## Which biaxial strain in the (11-20) plane gives GaN (wurtzite) the density I want

To find the biaxial strain in the (11-20) plane at which the density of GaN (wurtzite) comes to 6.064 g/cm³, give or take 0.020 g/cm³, I did a series of LDA runs in VASP. The only settings available for runs are 0, +1.2, +2.4 and +3.6 %.

First run: 0 %, result 6.268 g/cm³. The result so far is too high. Since stretching a crystal usually lowers its density, I moved to +2.4 %, which gives 6.061 g/cm³. This meets the target of 6.064 g/cm³ within the tolerance, and I stopped after two runs. For exactly 6.064 g/cm³, interpolation between the runs gives about +2.37 %.